The pressure needed for a target lattice parameter a in CaZrIr6Si4 (P6/mmm)

The question for this entry: at which pressure does the lattice parameter a of CaZrIr6Si4 (P6/mmm) reach 5.441 Å, within 0.004 Å? We answer it with PBE calculations in GPAW 26.7.0. The setup allows runs at 0, 3, 6 and 9 GPa and at nothing in between.

Our first setting is 0 GPa. It gives 5.500 Å. The value so far is too high. Since pressure usually shortens the lattice parameters, the next setting to try is 3 GPa, which gives 5.471 Å. Fitting a straight line to the last two runs gives an estimate of about 6.1 GPa. We take 6 GPa, as close as we can get, and obtain 5.443 Å. This is close enough to the target of 5.441 Å, and the search stops after three runs.